The aim is to find the strain along [100] under uniaxial stress at which W4Te7Se (Pm) has a band gap of 0.82 eV, within 0.01 eV. Each run is an r2SCAN+rVV10 calculation in VASP 6.6.1. Only 0, +0.8, +1.6 and +2.4 % are possible as settings for the runs.

At +0.8 %, the first value is 0.87 eV. This is above the target, and one run cannot tell which way to move. A second run at 0 % gives 0.92 eV. A straight line through the last two points crosses the target at about +1.60 %. Of the available settings, +1.6 % is nearest. It gives 0.81 eV. That lies within the tolerance around the target of 0.82 eV. The search stops here.

The table below lists every run described above, in the order in which it was made.

```
strain (%)  band gap (eV)
0.8                  0.87
0                    0.92
1.6                  0.81
```